Which share of In replaced by Ga gives In2AsP (P-4m2) the wanted density

This search sought the share of In replaced by Ga giving In2AsP (P-4m2) a density of 4.993 g/cm³, within 0.030 g/cm³. All runs used PBEsol with GPAW. Runs were possible only at 0, 25, 50, 75 and 100 %.

Run 1 was made at 75 % and gave 4.855 g/cm³. The value was below the target. With a single run the direction was unknown, so a second run followed at 50 %, giving 5.011 g/cm³.

As this lay within the tolerance, the search stopped here, having used two runs. Interpolated between runs, the setting for exactly 4.993 g/cm³ was about 52.9 %.